This section looks for a crystal among 12 crystals that contain zinc whose band gap is 1.46 eV, give or take 0.08 eV. Candidates are calculated one by one with PBEsol+D3(BJ) in GPAW. The structures used here come from a prior relaxation with r2SCAN. We already know the mean atomic mass of each candidate, collected in the table below.

| candidate | structure | mean atomic mass (u) |
|---|---|---|
| Zn5HgSe6 | Pm | 83.4 |
| Zn2CdHg5Se4S4 | Amm2 | 105.6 |
| ZnGaAsS | R3m | 60.5 |
| ZnHgSe2 | P6_3mc | 106.0 |
| Zn2CdSnO4 | P3m1 | 53.2 |
| Zn5SnTe6 | P3m1 | 100.9 |
| MgZn3Se3S | Pm | 61.2 |
| MgZnGa4O8 | F-43m | 35.5 |
| ZnCu2GeS4 | Ama2 | 49.2 |
| ZnCu2GeTe4 | I-42m | 96.9 |
| ZnS | wurtzite | 48.7 |
| ZnSe | wurtzite | 72.2 |

Among crystals that contain zinc, earlier results indicate that the mean atomic mass and the band gap tend to move in opposite directions. This is used to guide the choice.

Starting with ZnS, the calculation gives 2.07 eV.

Since the result is above the target, the next candidate should have a higher mean atomic mass. We pick MgZn3Se3S (61.2 u), which gives 1.49 eV.

This crystal fits the target of 1.46 eV, which ends the search.